Calculations with PBE+D3 in CP2K were run to find the thickness of a film with (11-20) faces that brings the electron affinity of InN (wurtzite) to 4.96 eV, within 0.03 eV. Geometries come from an earlier relaxation with PBE. Runs are restricted to 3.6, 5.4, 7.2 and 9 Å, and no intermediate settings can be computed.

The search begins at 3.6 Å, which gives 4.41 eV. Because the opening run already used the outermost setting and came out too low, the search could move in one direction only. The next run used 5.4 Å, with the result 4.83 eV. The last step went the right way but not far enough, so the next run is at 7.2 Å, further on. It gives 4.84 eV. At 9 Å, beyond the last setting in the same direction, the result is 4.97 eV. With this, the search is complete after four runs.

In the table that follows, each run is given in the order in which it was performed.

```
thickness (Å)  electron affinity (eV)
3.6                              4.41
5.4                              4.83
7.2                              4.84
9                                4.97
```